The question here is which of 10 crystals that contain gallium has a formation energy of -0.5915 eV/atom, within 0.1000 eV/atom. We calculate the formation energy for one candidate at a time with r2SCAN in VASP 6.6.1.

The table below gives the mean atomic mass of each candidate, which is known beforehand.

| candidate | structure | mean atomic mass (u) |
|---|---|---|
| Ga8AgAu | C222 | 86 |
| GaAlAs2 | Pmn2_1 | 62 |
| ScAl4GaIn2O12 | P1 | 32 |
| GaInBi2 | R-3m | 151 |
| Sr3Ga2O6 | I4/mmm | 45 |
| Al2Ga5InAs8 | Cm | 70 |
| AlGa3As3N | P3m1 | 59 |
| Ga2InBi2As | Cm | 125 |
| Ga5As3N2 | Imm2 | 60 |
| GaAlSb2 | Pmc2_1 | 85 |

In earlier results for crystals that contain gallium, the crystals with a higher formation energy were mostly the ones with a higher mean atomic mass, so we use the mean atomic mass to guide the search.

First up is Al2Ga5InAs8, with a formation energy of -0.4834 eV/atom. Too high, so the next candidate should have a lower mean atomic mass. We take GaAlAs2 (62 u) and get -0.5414 eV/atom. So this crystal matches within the tolerance, and the search stops here.